Goal: among 10 crystals of space group P4mm, one with an effective electron mass of 0.214 mₑ, within 0.010 mₑ. The effective electron mass is calculated per candidate with PBEsol in VASP 6.6.1. For each candidate the band gap is already known from previous calculations, as shown below.

| candidate | band gap (eV) |
|---|---|
| SnPbO3 | 1.204 |
| NaBiO2 | 1.038 |
| Y2ScInN4 | 0.330 |
| SrHfO3 | 3.690 |
| MgSnO3 | 1.261 |
| Sr2Cu2SeOF2 | 0.427 |
| SrTiO3 | 1.825 |
| SrZrO3 | 3.328 |
| Ca2ZrTiO6 | 2.949 |
| Cs2Ge2Br3Cl3 | 0.468 |

Among crystals of space group P4mm, a larger band gap has mostly gone with a larger effective electron mass in earlier results. The search uses this to choose candidates. The search begins with SrZrO3, which gives 0.578 mₑ. We need a lower value and therefore a smaller band gap. The next candidate, SnPbO3 (1.204 eV), yields 0.265 mₑ. The last two results, joined by a straight line, point to a band gap near 0.858 eV. Running NaBiO2, whose band gap of 1.038 eV is the nearest among those left, gives 0.342 mₑ. The rule of thumb fails for NaBiO2, whose result moved away from the target. Since the band gap is not the only factor, we keep searching. Since the value is above the target, the next choice is Y2ScInN4, whose band gap is smaller at 0.330 eV. The result is 0.208 mₑ. This is the crystal the search was looking for.